For Pb3SeO6 (Cmcm), the minimum direct gap should reach 1.597 eV, within 0.020 eV. The task is to find the pressure at which this happens. Each run is an LDA calculation in VASP. The atomic positions and cells were relaxed with r2SCAN+rVV10 beforehand. We were limited to runs at 0, 1.5, 3 and 6 GPa.

I started at 0 GPa. This gives 1.967 eV. A value above the target at the end of the range leaves only one direction open. The run with 3 GPa comes next and gives 1.748 eV. A linear estimate from the last two runs puts the target near 5.1 GPa. The closest setting I can use is 6 GPa. The result there is 1.591 eV. This result is within the tolerance of the target. The search ends here.